Which of 16 single layers that contain sulfur has an effective hole mass of 0.47 mₑ, within 0.10 mₑ? I calculate the effective hole mass with LDA in GPAW 26.7.0, one candidate at a time. All calculations start from structures relaxed with another method, r2SCAN+D3(BJ). Before starting, I list the band gap of the candidates, which earlier calculations have already provided.

| candidate | band gap (eV) |
|---|---|
| InS | 1.69 |
| HfPtSe2S2 | 0.49 |
| HfS2 | 1.15 |
| W2MoSeS5 | 1.69 |
| ZnPS3 | 2.07 |
| Sn4Se7S | 0.74 |
| Zr2Se3S | 0.40 |
| GaS | 2.41 |
| Hf3SeS5 | 0.97 |
| ZrSeS | 0.68 |
| Hf3Se5S | 0.62 |
| Ga4TeSeS2 | 1.28 |
| W3MoTeS7 | 1.59 |
| GaInS2 | 1.79 |
| PtSnS4 | 1.09 |
| WS2 | 1.83 |

I choose the candidates using a trend from earlier results: among single layers that contain sulfur, the effective hole mass is mostly larger where the band gap is larger.

Starting with Sn4Se7S, I find 0.33 mₑ.

I need a higher value, so I go to a crystal with a larger band gap. For Hf3SeS5, with 0.97 eV, I get 0.22 mₑ.

This does not follow the rule of thumb: the result for Hf3SeS5 is further from the target. So band gap is not everything, and the search goes on. Since the value is too low, I move to PtSnS4, whose band gap is larger at 1.09 eV. The result is 0.45 mₑ.

With this result I have found the crystal I was looking for.